The aim of this search is to identify, among 10 crystals of space group Cmc2_1 that contain nitrogen, one whose density equals 6.136 g/cm³ to within 0.200 g/cm³. Each candidate was calculated individually with the unnamed code at the PBEsol level.

The candidates and their known mean atomic mass are as follows.

| candidate | mean atomic mass (u) |
|---|---|
| Ga3AsN2 | 52 |
| Ga3SbN2 | 60 |
| B3P2N | 18 |
| In3As2N | 85 |
| VZn2N3 | 37 |
| Sc2GaN3 | 34 |
| Ga3PN2 | 45 |
| Li2PNO2 | 15 |
| Hf2N2O | 80 |
| Al3P2N | 26 |

Earlier results for crystals of space group Cmc2_1 that contain nitrogen show that those with a higher mean atomic mass mostly have a higher density, and this trend was used to guide the choice of candidates.

The calculation for Sc2GaN3, the first candidate, gives 4.491 g/cm³.

As the result falls short of the target, we turned to Ga3SbN2, whose mean atomic mass is higher (60 u). The calculated value is 6.411 g/cm³.

Joining the last two points by a straight line suggests a mean atomic mass of roughly 56 u. We therefore calculated Ga3AsN2 (52 u), the closest of those left, obtaining 6.033 g/cm³.

This crystal is therefore the one sought, and the search ends here.